Among 14 crystals that contain manganese, we look for one with a volume per atom of 19.19 Å³ within 0.40 Å³, calculating candidates one at a time with PBE in VASP. Known values of mean atomic mass for the candidates are given below.

| candidate | structure | mean atomic mass (u) |
|---|---|---|
| MnCr3Co2C4 | Cmcm | 38 |
| Mn3W3C | Fd-3m | 104 |
| MnCdTe2 | R3m | 106 |
| Y3Mn6Al2 | I-42m | 59 |
| Sr2MnCrO6 | P4/mmm | 38 |
| PrMn2Fe2Sn2 | Pnnm | 86 |
| Mn7CrAs4P2 | Cm | 57 |
| Y3Mn2Ga5Tl4 | Immm | 110 |
| Gd2MnAlO6 | R-3 | 49 |
| MnCoAsP7 | Cc | 41 |
| Er2Mn3Ge5 | Ibam | 86 |
| MnFeC2O6 | R-3 | 23 |
| MnCdS2 | R-3m | 58 |
| MnAs2P2 | C2/c | 53 |

The choice uses the trend found earlier for crystals that contain manganese: a higher mean atomic mass mostly comes with a larger volume per atom.

First, MnCoAsP7 is calculated, giving 15.32 Å³. This is too low, so a crystal with a higher mean atomic mass follows: MnCdS2 (58 u), which gives 19.07 Å³. This crystal matches the target of 19.19 Å³ within tolerance and is the one sought, found after two runs.